Which of 14 crystals of space group Imm2 has a maximum zone-centre phonon frequency without LO shift of 571.83 cm⁻¹, within 20.00 cm⁻¹? I calculated the maximum zone-centre phonon frequency without LO shift for one candidate at a time, using PET-OMat-S in UPET. Below is the bulk modulus of each candidate, taken from earlier calculations.

| candidate | bulk modulus (GPa) |
|---|---|
| AlCuPt | 164 |
| GaIn4Bi2P3 | 44 |
| MgCdHg3Te5 | 33 |
| Zr2Ti2VN5 | 241 |
| ZrVN2 | 242 |
| AlGa2AsN2 | 113 |
| NbVP2 | 166 |
| ZrHf4C2N3 | 241 |
| Ga2InSb3 | 41 |
| CuGe2Te2Se | 30 |
| NbWMo2 | 243 |
| Ta2SeC | 206 |
| TaVP2 | 177 |
| VNiAg | 147 |

The choice of candidates rests on earlier results for crystals of space group Imm2: those with a higher bulk modulus mostly have a higher maximum zone-centre phonon frequency without LO shift.

Ga2InSb3 comes first. The calculation gives 201.40 cm⁻¹.

The result is below the target, so I took Zr2Ti2VN5, with a higher bulk modulus of 241 GPa. It gives 564.18 cm⁻¹.

That meets the target of 571.83 cm⁻¹, and the search stops after two runs.